Among 9 crystals of space group P3m1, we look for one with a minimum direct gap of 0.9 eV within 0.2 eV. HSEsol calculations in VASP handle one candidate after the other. All structures use geometries that PBE relaxed beforehand. Each candidate comes with a known mean atomic mass, listed below.

| candidate | mean atomic mass (u) |
|---|---|
| AlGa2N3 | 34.74 |
| Be2Cd2TeS3 | 58.33 |
| Zn2SeS | 60.45 |
| Ga3SbP2 | 65.48 |
| LaYO3 | 55.16 |
| ZnCdHgTe3 | 126.86 |
| ScGaBN3 | 27.92 |
| HfTi3O8 | 37.51 |
| ZnSiN2 | 30.37 |

In earlier results, crystals of space group P3m1 whose mean atomic mass is higher mostly show a minimum direct gap that is smaller. The choice of candidates relies on this. The first candidate is Ga3SbP2, with a minimum direct gap of 0.2 eV. That is too low, so the next candidate has a lower mean atomic mass: LaYO3, at 55.16 u. It gives 5.9 eV. From a straight line through the last two points, the target lies at a mean atomic mass near 64.21 u. The nearest remaining crystal, Zn2SeS at 60.45 u, returns 2.3 eV. The search ends without a match. The results so far and the rule that guides the search indicate that the wanted crystal should have a mean atomic mass between 60.45 u and 65.48 u, but no untried candidate falls in that range. The closest result is that of Ga3SbP2, at 0.2 eV.